Finding the biaxial strain in the (0001) plane that gives W2Mo2TeSe7 (P3m1) a set effective electron mass

Using PBE+D3(BJ) in VASP, we searched for the biaxial strain in the (0001) plane giving an effective electron mass of 0.52 mₑ for W2Mo2TeSe7 (P3m1), to within 0.01 mₑ. Runs were possible only at -4.5, -3, -1.5 and 0 %.

Starting at −3 %, we obtained 0.42 mₑ. The result fell short of the target. To find the direction, a second run followed at −1.5 %, which gave 0.47 mₑ. A straight line through the last two runs reached the target at about 0.0 %. The nearest available setting was 0 %, which gave 0.52 mₑ. This was within the tolerance, and the search ended after three runs.

For reference, the table gives every run in the order it was made.

| strain (%) | electron mass (mₑ) |
|---|---|
| −3 | 0.42 |
| −1.5 | 0.47 |
| 0 | 0.52 |